### Search among crystals that contain oxygen for a given electronic permittivity

The aim is to find which of 14 crystals that contain oxygen has an electronic permittivity of 4.14, within 0.09. The electronic permittivity is calculated for one candidate at a time with r2SCAN+D3(BJ)-ATM in the unnamed code.

The following values of the minimum direct gap come from earlier calculations on the candidates.

```
candidate          minimum direct gap (eV)
TiSnO4 (I4_1md)                      2.207
TiGeO4 (I-4m2)                       3.073
AlGaCu2O4 (R-3m)                     2.685
Nb2O5 (C2/m)                         3.359
ZnGeO3 (R-3)                         3.410
Ba2HfTiO6 (Fm-3m)                    2.914
BaSrTi2O6 (R3m)                      2.582
HfSnO4 (F-43m)                       4.461
TiSnO4 (I-4m2)                       3.149
Sr2NbGaO6 (Fm-3m)                    3.828
HfTiO4 (I4_1md)                      2.941
Ba2LaTaO6 (R-3)                      4.313
La2Si2O7 (P2_1/m)                    5.519
HfZn2SiO6 (R3)                       4.222
```

The candidates are crystals that contain oxygen. For such crystals that contain oxygen, earlier results link a larger minimum direct gap with a lower electronic permittivity in most cases. The choice relies on this link.

The first calculation, for HfSnO4, yields an electronic permittivity of 2.20.

The value falls short of the target, so the search moves to a smaller minimum direct gap. AlGaCu2O4, at 2.685 eV, gives 5.37.

Fitting a straight line to the last two points gives a target minimum direct gap near 3.374 eV. Nb2O5, with 3.359 eV, is the nearest candidate left and gives 4.74.

Joining the two most recent results by a straight line indicates a minimum direct gap of about 4.001 eV. Among those left, Sr2NbGaO6 (3.828 eV) lies nearest and gives 4.37.

On a linear estimate, the target corresponds to a minimum direct gap of about 4.120 eV. Among the candidates not yet tried, HfZn2SiO6 is closest with 4.222 eV. Its result is 4.14.

With this result the target of 4.14 is met, and the search stops after five runs.